## Finding a crystal with a chosen Debye temperature among crystals that contain gallium

The goal is to find which of 12 crystals that contain gallium has a Debye temperature of 364.7 K, within 20.0 K. The Debye temperature is calculated with LDA in VASP 6.6.1, one candidate at a time. Earlier calculations provide the mean nearest-neighbour distance of all candidates. These values are listed below.

| candidate | structure | mean nearest-neighbour distance (Å) |
|---|---|---|
| GaP | zinc blende | 2.3360 |
| YScGa2N4 | P2/m | 2.1698 |
| Ga2CS | P3m1 | 2.0456 |
| Sc2AlGaO6 | P-6m2 | 1.9222 |
| GaB2SbAs2 | P3m1 | 2.1844 |
| GaInAg2Te4 | I-4 | 2.6631 |
| Ga4SbAs3 | P-43m | 2.4672 |
| GaIn2P3 | Imm2 | 2.4014 |
| Al5GaN6 | P31m | 1.8836 |
| Ga3As2P | P3m1 | 2.3840 |
| YScGaInN4 | P2/m | 2.2561 |
| Al3Ga2As5 | R3m | 2.4362 |

Earlier results for crystals that contain gallium show a trend. Those with a larger mean nearest-neighbour distance mostly have a lower Debye temperature. We use this to guide the choice.

First, YScGa2N4 is calculated. The result is 546.7 K. The value lies above the target. A crystal with a larger mean nearest-neighbour distance is therefore next. This is GaIn2P3, at 2.4014 Å. The result is 337.3 K. A linear estimate from the last two results gives a mean nearest-neighbour distance of about 2.3711 Å. The closest remaining candidate is Ga3As2P, at 2.3840 Å. Its result is 369.5 K. The target of 364.7 K is met within the tolerance. The search over crystals took three runs.